Question: which of 10 crystals that contain lithium reaches a maximum zone-centre phonon frequency without LO shift of 414 cm⁻¹, to within 20 cm⁻¹? Candidates are run one after another with PBEsol in VASP.

The table below gives the known mean atomic mass of each candidate.

```
candidate  structure  mean atomic mass (u)
LiCNO            R3m                 12.24
LiAlS2          P3m1                 24.51
LiTl       CsCl type                105.66
Li2MnN2        P-3m1                 19.37
Li2YInO4       I-4m2                 35.20
Li2MnO2        P-3m1                 20.16
Li2Sn       P6_3/mmc                 44.20
LiCoTe2         R-3m                 80.27
Li2AgCl3        Immm                 38.02
Li5BrCl4      I4/mmm                 25.64
```

Among crystals that contain lithium, a higher mean atomic mass has mostly gone with a lower maximum zone-centre phonon frequency without LO shift in earlier results, and the search uses that as a guide.

First up is LiAlS2. Its maximum zone-centre phonon frequency without LO shift comes out at 562 cm⁻¹.

The result is above the target, so the next candidate should have a higher mean atomic mass. Li2YInO4, with 35.20 u, comes out at 519 cm⁻¹.

Since that is too high, we pick Li2AgCl3, whose mean atomic mass is higher at 38.02 u. Its result is 280 cm⁻¹.

This search comes up empty. The results from three runs and the selection rule put the wanted mean atomic mass between 35.20 u and 38.02 u, and no remaining candidate has a value in that span. For reference, the closest was Li2YInO4 at 519 cm⁻¹.